# Progress on adjusting biaxial strain in the (100) plane to bring the in-plane stress of TiTaSi4 (P2/c) to a target value

For TiTaSi4 (P2/c), the task is to tune the biaxial strain in the (100) plane until the in-plane stress is -6.3 GPa, within 0.6 GPa. Each setting is calculated with PBEsol in the unnamed code. Only the settings -1.5, -0.75, +0.75 and +1.5 % are available for runs.

A first run at +1.5 % yields 5.3 GPa. Our current value was too high. Physics helps here: more stretching needs more tensile stress. That fixes the side of the next setting, +0.75 %, and the run there gave 2.8 GPa. The last two runs define a straight line that crosses the target at about -1.98 %. At -1.5 %, the closest setting we can use, the result is -6.2 GPa. That meets the target of -6.3 GPa within the tolerance, which ends the search after three runs.